A series of PET-OMAD-S calculations with UPET was used to identify the pressure at which the volume per atom of YTaO4 (P-4m2) comes to 11.03 Å³, within 0.03 Å³. Calculations are available only at the following settings: 0, 3, 6 and 12 GPa.

At 0 GPa, the calculation gives 11.18 Å³. Because pressure lowers the volume per atom, a value that is too high indicates on which side the target lies. The next run was therefore made at 6 GPa and yielded 10.85 Å³.

Drawing a straight line through the two most recent runs gives an estimate of about 2.7 GPa. The nearest setting available is 3 GPa, which yields 11.01 Å³. This agrees with the target of 11.03 Å³ within the tolerance, and the search ends after three runs.